The aim is to find the share of Br replaced by I at which CsBr (CsCl type) has a mean nearest-neighbour distance of 3.8174 Å, within 0.0100 Å. The runs were made with PBEsol in Quantum ESPRESSO. For this question the available settings are 0, 25, 50, 75 and 100 %. No other values can be computed.

A first run is made at 0 %. It gives 3.6693 Å. The first run used a setting at one end of the available range, and its result was too low. Only settings on one side of it remain, so the next run uses 25 %, which gives 3.7385 Å. A linear estimate from the last two results places the target near 54 %, so the next run is at 50 %, the closest setting. It gives 3.7985 Å. The value moved toward the target without reaching it. Going further, to 100 %, gives 3.8998 Å. The target falls between the values at 50 % and 100 %. A run at 75 %, between the two, gives 3.8519 Å. No setting reaches the target of 3.8174 Å. The neighbouring settings 50 % and 75 % give results on either side of it, but neither lies within the tolerance. The closer of the two is 50 %, with 3.7985 Å. A straight line between the two results crosses the target at about 59 %.